# Screening crystals of three elements for a target maximum zone-centre phonon frequency without LO shift

Using PET-OMat-S in UPET 0.3.1, I went through 11 crystals of three elements one at a time to find one with a maximum zone-centre phonon frequency without LO shift of 759 cm⁻¹, allowing 60 cm⁻¹.

For each candidate, the volume per atom from earlier calculations is shown in the table.

```
candidate  structure  volume per atom (Å³)
WSiGe           Cmcm                  14.5
Nb2GeSn         P3m1                  21.0
TaCoW           P3m1                  15.2
CoPd2Si6        Immm                  14.9
ZnGeH6          Imma                  12.8
Mg2GaTl        F-43m                  23.0
MgBe2N2        P-3m1                   7.7
ZrTiO4          P2/c                  13.2
Li2CN2        I4/mmm                  11.9
Sr3Mn2O8        R-3m                  14.2
Co2Sn3Pb        Fmm2                  19.3
```

I relied on a trend seen in earlier results for crystals of three elements: a larger volume per atom mostly came with a lower maximum zone-centre phonon frequency without LO shift. The search began with ZnGeH6, for which I got 1592 cm⁻¹. The result was above the target, so the next candidate needed a larger volume per atom. I chose Co2Sn3Pb (19.3 Å³), which gave 198 cm⁻¹. The last two points, on a straight line, pointed to a volume per atom of about 16.7 Å³. Among the remaining crystals, TaCoW with 15.2 Å³ was closest. It gave 213 cm⁻¹. That was too low, so I took a crystal with a smaller volume per atom next: ZrTiO4, with a volume per atom of 13.2 Å³. It gave 778 cm⁻¹. That was within the tolerance of the target, so this crystal was the one I was looking for.